Exercise: the strain along [11-20] under uniaxial stress that gives MoS2 (P6_3/mmc) a chosen band gap

At what strain along [11-20] under uniaxial stress is the band gap of MoS2 (P6_3/mmc) equal to 0.98 eV, within 0.01 eV? We answer with r2SCAN+D3(BJ) runs in VASP. We may compute the crystal at -1, 0, +1 and +2 % and at no other setting.

Start at +2 %: the result is 0.91 eV. Too low already at the end setting: this leaves only the settings on one side. Trying +1 % next gives 0.98 eV. This matches 0.98 eV within the tolerance, which ends the search.